The aim of this series is to determine at which pressure the elastic constant C12 of MgO (rock salt) reaches 97.6 GPa, within 0.4 GPa. Calculations with PBEsol in VASP 6.6.1 are used to answer this. Runs are possible at 0, 1.5, 3 and 4.5 GPa and at no other settings.

The initial run was made at 0 GPa and produced 91.7 GPa. The starting setting was the most extreme one available. Its value fell short of the target. Settings on the far side do not exist, so the search moved the other way. With 1.5 GPa, the value is 95.3 GPa. A linear estimate from the last two results places the target at about 2.5 GPa. The run was made at 3 GPa, the closest setting available, and yielded 97.8 GPa. The tolerance is met, and the search is accordingly closed.